Fe2GeP (P-6m2): adjusting the pressure to reach a set lattice parameter a

Problem: at which pressure does the lattice parameter a of Fe2GeP (P-6m2) reach 3.28 Å, within 0.01 Å? We answer this with PBEsol calculations in GPAW 26.7.0. Calculations are available only at the following settings: 0, 2.5, 5, 7.5 and 10 GPa.

Starting at 5 GPa, the calculation yields 3.25 Å.
So far the result is too low. We know that pressure usually shortens the lattice parameters. Following that, the next run uses 2.5 GPa and yields 3.26 Å.
A straight line through the last two runs reaches the target at about −2.5 GPa. The nearest available setting is 0 GPa, which gives 3.28 Å.
We have reached the target of 3.28 Å within the tolerance, so we stop.

Each run described so far appears in the following table, in order of execution.

```
pressure (GPa),a (Å)
5,3.25
2.5,3.26
0,3.28
```